# Matching a required longitudinal speed of sound within crystals of space group C2/m

This entry records a search among 14 crystals of space group C2/m for one with a longitudinal speed of sound of 4.029 km/s, within 0.200 km/s. Candidates are calculated one after another with PBEsol, using the unnamed plane-wave code.

The candidates and their mean nearest-neighbour distance, taken from earlier calculations, are shown below.

| candidate | mean nearest-neighbour distance (Å) |
|---|---|
| SrCa4O5 | 2.36 |
| Lu2Si2O7 | 1.74 |
| SrCaCd4As4 | 2.77 |
| Co2NiCuSn4 | 2.54 |
| Sc2Al2InN5 | 2.10 |
| Mg3Zn2O5 | 2.11 |
| Na2HfZnO4 | 2.17 |
| Cs2InCuO2 | 2.27 |
| Sc5InN6 | 2.21 |
| ZrTa4C5 | 2.22 |
| Sc2Ga2InN5 | 2.16 |
| Sc3In2N5 | 2.23 |
| Sr4TiSnO8 | 2.10 |
| BaW2S6 | 2.40 |

Candidates are picked using a trend seen in earlier results for crystals of space group C2/m, where a larger mean nearest-neighbour distance mostly goes with a lower longitudinal speed of sound.

Starting with SrCa4O5, the result is 7.354 km/s. As the result is too high, the search moves to a larger mean nearest-neighbour distance, choosing Co2NiCuSn4 (2.54 Å). This gives 4.704 km/s. The result exceeds the target, so a crystal with a larger mean nearest-neighbour distance is needed. SrCaCd4As4, with 2.77 Å, gives 3.990 km/s. This crystal is therefore the one that was looked for, and no further candidates need checking.